Searching among films that contain chromium for a given surface energy

Among 10 films that contain chromium, the search is for a crystal with a surface energy of 2.568 J/m², within 0.080 J/m², and the candidates are taken one by one and calculated with MACE-MPA-0 using MACE. As a starting point, the table below collects the mean nearest-neighbour distance of each candidate, as obtained in earlier calculations.

```
candidate       crystal structure    film  mean nearest-neighbour distance (Å)
CrTe(10-10)             NiAs type   7.2 Å                                2.823
HfTiCrN3(010)                Imm2   4.3 Å                                2.083
TaCrC2(10-10)                R-3m   5.3 Å                                1.951
CrIn2TeO8(010)               Cmmm  10.3 Å                                1.979
VCrAs2(010)                Pmc2_1   6.2 Å                                2.380
Cr2N(10-10)                 P-31m   8.2 Å                                1.892
CrMoSiGe(001)                P2_1   9.7 Å                                2.452
NaCrS2(11-20)               P-3m1   3.5 Å                                2.410
Ti2CrN3(10-10)              P-3m1   7.8 Å                                1.952
Cr2SbAs(11-20)              P-6m2   7.6 Å                                2.553
```

For films that contain chromium, earlier results indicate that a larger mean nearest-neighbour distance mostly comes with a lower surface energy. This relation is used to direct the search.

The search begins with Ti2CrN3(10-10), whose surface energy comes out as 2.436 J/m².

Because the value is below the target, Cr2N(10-10) is tried next, since its mean nearest-neighbour distance of 1.892 Å is smaller. It returns 2.569 J/m².

The search therefore ends with this crystal, which matches the target of 2.568 J/m² after two runs.